Task: among 11 crystals that contain nitrogen, find one with a minimum direct gap of 2.63 eV ± 0.08 eV. Each candidate is calculated separately with PBE in Quantum ESPRESSO.

The volume per atom of each candidate is known from earlier calculations:

```
candidate        volume per atom (Å³)
KAgN2O4 (Cm)                   19.069
LaHfNO2 (Pmma)                 14.284
MgGeN2 (R-3m)                   9.731
ScGaInN3 (P3m1)                11.399
Hf3Ge3N8 (R3)                  13.713
AlB2N3 (Cm)                     8.827
Sc5AlN6 (R3)                   12.984
YAl3N4 (C2/m)                  10.476
LiScN2O7 (C2)                  10.251
YScInN3 (I4mm)                 13.198
Si3N4 (P31c)                   10.695
```

In earlier results for crystals that contain nitrogen, volumes per atom and minimum direct gaps mostly move in opposite directions: a larger volume per atom, a smaller minimum direct gap. The selection follows this trend. Starting with KAgN2O4, the minimum direct gap comes out at 2.17 eV. Too low, so next comes a crystal with a smaller volume per atom: LaHfNO2, at 14.284 Å³. It gives 1.39 eV. The result for LaHfNO2 moved away from the target, against the rule of thumb, so the volume per atom is not all that matters. Since that is too low, ScGaInN3, with a smaller volume per atom of 11.399 Å³, is next. Result: 1.58 eV. Since that is too low, AlB2N3, with a smaller volume per atom of 8.827 Å³, is next. Result: 3.30 eV. A straight line through the last two results gives a target volume per atom of about 9.829 Å³. MgGeN2, at 9.731 Å³, is the closest one left and yields 2.68 eV. That is the crystal sought. Search complete after five runs.